## Finding the pressure that gives Zr2HfTiO8 (Pmm2) the wanted lattice parameter a

Let's find, for Zr2HfTiO8 (Pmm2), the pressure at which the lattice parameter a is 3.539 Å, allowing 0.002 Å either way. The calculations are done with SevenNet-l3i5+D3(BJ) in SevenNet. Our options for the calculation are 0, 2.5, 5 and 10 GPa. Any answer has to be one of these.

We start at 0 GPa and get 3.558 Å. So far the result is too high. We know that pressure usually shortens the lattice parameters. That points us to 2.5 GPa, which comes out at 3.548 Å. A linear estimate from the last two runs points to about 4.8 GPa. Taking the nearest available setting, 5 GPa, we get 3.538 Å. So we are within the tolerance of the target and can stop here.

To keep track, the table below lists every run in the order we made them.

| pressure (GPa) | a (Å) |
|---|---|
| 0 | 3.558 |
| 2.5 | 3.548 |
| 5 | 3.538 |